Target band gap of MgZn2S3 (Cc): scan over shear strain between [001] and [010]

Calculations with LDA in GPAW were run for MgZn2S3 (Cc) to find the shear strain between [001] and [010] giving a band gap of 2.428 eV, within 0.008 eV. Calculations were possible only at 0, +1.8, +3.6 and +5.4 %, so the search was restricted to these settings.

We started at 0 %, which gave 2.469 eV.

The opening run sat at one end of the range of settings, and its result was too high. That left settings on one side only, and the run at +3.6 % that followed gave 2.371 eV.

From the last two runs, a linear estimate placed the target near +1.5 %. We used the closest available setting, +1.8 %, and obtained 2.427 eV.

That result was close enough to 2.428 eV, so the search stopped after three runs.